The density of AlGaSbAs (P3m1) was calculated with VASP 6.6.1 at the PBE level for several values of the biaxial strain in the (0001) plane, until a value of 4.618 g/cm³ was reached within 0.005 g/cm³. Runs can be performed only at the settings -1.5, -1, -0.5 and 0 %, and no intermediate values are accessible.

The search was started at 0 %, where 4.508 g/cm³ was found. The value obtained so far was too low. Since stretching a crystal usually lowers its density, the search moved to -0.5 %, which gave 4.544 g/cm³. Linear estimation from the last two runs gives approximately -1.53 %. The calculation was therefore performed at -1.5 %, the nearest setting available, and gave 4.617 g/cm³. This is within the tolerance, and the search was therefore ended.